# Tuning the volume per atom of AlCo (CsCl type) by means of the strain along [110] under uniaxial stress

At what strain along [110] under uniaxial stress does the volume per atom of AlCo (CsCl type) reach 11.39 Å³, to within 0.01 Å³? This is answered with a series of PBEsol calculations in the unnamed plane-wave code. The permitted settings are fixed at 0, +0.75, +1.5 and +2.25 %, and no other values can be requested.

The first run, at +1.5 %, gives 11.34 Å³.

Because stretching a crystal usually gives it more volume and the current value is too low, the workflow selects +2.25 % as the next setting. It returns 11.39 Å³. This meets the target of 11.39 Å³ within the tolerance, which concludes the search.